## Finding the pressure that gives ZrMoN2 (P-3m1) its wanted mean nearest-neighbour distance

We ask at which pressure the mean nearest-neighbour distance of ZrMoN2 (P-3m1) reaches 2.186 Å, within 0.001 Å, and answer this with calculations using LDA in CP2K. We restrict the runs to 0, 2.5, 5 and 7.5 GPa, and no intermediate settings are computed.

Starting at 0 GPa, we find 2.197 Å.

The search now has a value that is too high. Because pressure usually brings the atoms closer together, it turns to 5 GPa, and this run produces 2.186 Å. With this result inside the tolerance, the search concludes.